Goal: a band gap of 3.54 eV, within 0.20 eV, among 11 crystals that contain silicon. Candidates are run singly with LDA in Quantum ESPRESSO. The candidates and their mean nearest-neighbour distances, from earlier calculations:

| candidate | structure | mean nearest-neighbour distance (Å) |
|---|---|---|
| K2SiF6 | Fm-3m | 1.928 |
| YCo2Si2 | I4/mmm | 2.372 |
| HfSiO4 | I4_1/a | 1.724 |
| MnSi | CsCl type | 2.377 |
| CaCdSi2O6 | C2/c | 1.733 |
| Si5GeN8 | Pm | 1.731 |
| Ca2SiGeO6 | Fm-3m | 1.933 |
| SiO2 | P4_32_12 | 1.610 |
| SrPd2Si2 | I4/mmm | 2.601 |
| HfPd2Si2 | I4/mmm | 2.439 |
| Ge2SiN4 | Pm | 1.773 |

Earlier results for crystals that contain silicon mostly pair a larger mean nearest-neighbour distance with a smaller band gap. The next candidate is chosen on that basis.

First run: Ge2SiN4, giving 3.15 eV.

To raise the value, HfSiO4 (mean nearest-neighbour distance 1.724 Å, so smaller) is tried: 4.98 eV.

To bring the value down, CaCdSi2O6 (mean nearest-neighbour distance 1.733 Å, so larger) is tried: 3.64 eV.

That meets the target within the tolerance. This crystal is the one sought, and the search ends here.